Biaxial strain in the (001) plane as a means of fixing the density of WO3 (ReO3 type)

The question is at which biaxial strain in the (001) plane the density of WO3 (ReO3 type) comes to 7.17 g/cm³ to within 0.03 g/cm³. It is answered by calculations with PET-OMAD-S in UPET. Only the settings -2, -1, 0, +1 and +2 % are available for the calculations.

First setting: +1 %. Result: 6.85 g/cm³. At this stage the result is too low, and stretching a crystal usually lowers its density. Setting −1 % is therefore run next. It gives 7.11 g/cm³. Right direction, insufficient step. Next run at −2 %: 7.25 g/cm³. At this point the search stops without success. The results for the adjacent settings −2 % and −1 % lie on either side of the target of 7.17 g/cm³, but neither is within the tolerance. Setting −1 % is the closer, with 7.11 g/cm³. Drawing a straight line between the two results gives about −1.4 % for the target.